For GaN (wurtzite), we search for the strain along [0001] under uniaxial stress that brings the density to 6.09 g/cm³ within 0.01 g/cm³. Each run is a PBEsol calculation in VASP 6.6.1. Only the settings 0, +0.8, +1.6 and +2.4 % can be computed, and the search is restricted to these values.

A first run at 0 % yields 6.12 g/cm³. The result so far is too high, and stretching a crystal usually lowers its density. On that basis the search continues with +1.6 %, which returns 6.06 g/cm³.

The last two points, joined by a straight line, suggest about +0.80 %. We take the nearest available setting, +0.8 %, which gives 6.09 g/cm³. That is close enough to the target of 6.09 g/cm³, and the search stops after three runs.